**Finding a crystal with a given defect formation energy among point defects in crystals that contain magnesium**

Using PBE in Quantum ESPRESSO, we calculate the defect formation energy of 10 point defects in crystals that contain magnesium one at a time until we find one that reaches 16.17 eV within 0.20 eV.

Each candidate's outward shift of the neighbours is already available from earlier calculations, and the table below sets these values out.

| candidate | crystal structure | defect | mean outward shift of neighbours (Å) |
|---|---|---|---|
| MgZn3O4 | Pm | Zn vacancy (site 1 of 3), cell of 31 atoms | 0.23 |
| MgCr2O4 | spinel | Cr-on-Mg antisite, cell of 28 atoms | 0.01 |
| Mg2SiGeN4 | Pc | N vacancy (site 4 of 4), cell of 31 atoms | −0.04 |
| Mg4SiGeO8 | P3m1 | Si-on-Mg antisite (site 1 of 2), cell of 28 atoms | 0.12 |
| MgF2 | P4_2/mnm | Mg vacancy, cell of 23 atoms | 0.17 |
| MgHfTa2O8 | C2 | Ta vacancy (site 1 of 2), cell of 23 atoms | 0.37 |
| MgZnCdO3 | P-3m1 | Mg vacancy, cell of 47 atoms | 0.15 |
| Mg2BeSeS2 | P3m1 | Se-on-S antisite (next to 3 Be and 1 Mg), cell of 24 atoms | 0.09 |
| Mg2Zn3CdO6 | Cm | Cd-on-Mg antisite (site 1 of 2), cell of 24 atoms | 0.17 |
| MgZnO2 | Cm | Mg vacancy (site 2 of 3), cell of 35 atoms | 0.23 |

Our choice is guided by earlier results for point defects in crystals that contain magnesium, in which a larger outward shift of the neighbours mostly went along with a higher defect formation energy.

1. We start with the Se-on-S antisite in Mg2BeSeS2, whose defect formation energy comes out as 0.11 eV.
2. As the last result is too low, we pick the Ta vacancy in MgHfTa2O8, whose outward shift of the neighbours of 0.37 Å is larger, and find 16.07 eV.

The result lies close enough to the target of 16.17 eV, and this crystal is therefore the one sought.